To find the pressure giving Pt2SiGe (Pm) a volume per atom of 15.421 Å³ (tolerance 0.030 Å³), a series of PET-MAD-S 1.6 calculations was carried out in UPET 0.3.1. Calculations are available only at 0, 2, 4 and 6 GPa.

At 0 GPa, the first calculation gives 15.801 Å³. At this stage the result is too high. It is known that pressure lowers the volume per atom, so the search moved to 2 GPa, which gave 15.600 Å³. A straight line through the last two runs reaches the target at about 3.8 GPa. The nearest available setting is 4 GPa, which gives 15.410 Å³. This meets the target within the tolerance, so the search is complete after three runs.

All runs described above are listed below in the order in which they were carried out.

```
pressure (GPa)  volume per atom (Å³)
0                             15.801
2                             15.600
4                             15.410
```